# Looking through crystals of space group P2_1/c for a target value of volume per atom

Question: which of 12 crystals of space group P2_1/c has a volume per atom of 32.8 Å³, within 1.0 Å³? The volume per atom is calculated for one candidate at a time, with PBE in GPAW.

The mean atomic mass, already known, is listed for each candidate:

\begin{tabular}{lr}
\hline
candidate & mean atomic mass (u) \\
\hline
Rb2SrPbBr6 & 94.5 \\
ZnGeN2 & 41.5 \\
ScNbO4 & 33.6 \\
TiO2 & 26.6 \\
SiGeO4 & 27.5 \\
BaMgTe4 & 112.0 \\
ZnSiN2 & 30.4 \\
CaMgTe4 & 95.8 \\
NbVO4 & 34.6 \\
CoAgAs4 & 77.7 \\
HfO2 & 70.2 \\
ZrO2 & 41.1 \\
\hline
\end{tabular}

Guide for the choice: in earlier results for crystals of space group P2_1/c, mean atomic mass and volume per atom mostly rise together.

First candidate: CoAgAs4, with a volume per atom of 18.1 Å³. The result is below target. Next comes BaMgTe4, whose mean atomic mass is higher at 112.0 u, and it gives 36.3 Å³. On a linear estimate, the required mean atomic mass is about 105.4 u. The nearest remaining crystal, CaMgTe4 with 95.8 u, gives 33.0 Å³. This is the crystal that was looked for, so the search stops here.